**Picking from crystals that contain titanium a crystal with the right bulk modulus**

To find a crystal with a bulk modulus of 121.2 GPa (within 5.0 GPa) among 8 crystals that contain titanium, I ran PET-MAD-S 1.6 calculations in UPET, one candidate after another. Here are the formation energies of the candidates, as known from previous calculations:

| candidate | formation energy (eV/atom) |
|---|---|
| ZrHfTi2N4 (R-3m) | −1.937 |
| Zr2HfTiN4 (Imm2) | −1.911 |
| Ti2CuAuSi4 (P-4m2) | −0.369 |
| TiTa2NbAl12 (Pmmm) | −0.417 |
| TiAlMo2C2 (P6_3/mmc) | −0.523 |
| Ti3WN4 (P-3m1) | −1.401 |
| Ti4Pd3PtSi8 (Pm) | −0.519 |
| TiNbCN (P4/mmm) | −1.273 |

Earlier results for crystals that contain titanium show that those with a higher formation energy mostly have a lower bulk modulus, and I used that to guide the choice.

I started with Zr2HfTiN4, which came out at 236.2 GPa.

Too high, so I moved to a crystal with a higher formation energy, namely TiAlMo2C2 (−0.523 eV/atom), which gave 184.6 GPa.

Being above the target, this pointed towards a higher formation energy, so I took Ti2CuAuSi4 next, with a formation energy of −0.369 eV/atom, and got 117.7 GPa.

So this is the crystal in question, and the search ended after three runs.